The aim is to find which of 15 crystals of space group P-4m2 has a maximum zone-centre phonon frequency without LO shift of 597.06 cm⁻¹, within 20.00 cm⁻¹, calculating one candidate at a time with PET-MAD-S 1.6 in UPET 0.3.1. Each candidate's volume per atom, taken from earlier calculations, appears in the following table.

```
candidate   volume per atom (Å³)
Al3Ga3Cd2                  18.16
LuVN2F2                    11.40
KYCdN2                     22.61
Zn2HgSn3P6                 23.58
Co2NF                       9.75
La2CuPdSb4                 25.30
NaCuSnN2                   15.43
Hg4Te3S                    33.02
MgCdTe2                    34.39
NaCuHgTe2                  28.47
RbYCdN2                    23.71
NaYCdN2                    20.08
Hg2SeS                     27.93
RbSrInP2                   37.38
GaAlN2                     10.90
```

Guiding the choice is a rule from earlier results for crystals of space group P-4m2: as volume per atom rises, maximum zone-centre phonon frequency without LO shift mostly falls.

For the first candidate, GaAlN2, the maximum zone-centre phonon frequency without LO shift comes out at 697.33 cm⁻¹. Since the result is too high, NaCuSnN2 is chosen next for its larger volume per atom of 15.43 Å³, and it gives 458.96 cm⁻¹. From the last two results, a straight line points to a volume per atom of about 12.81 Å³. Closest to that is LuVN2F2, with 11.40 Å³, which gives 608.88 cm⁻¹. That matches 597.06 cm⁻¹ closely enough, so the search stops after three runs.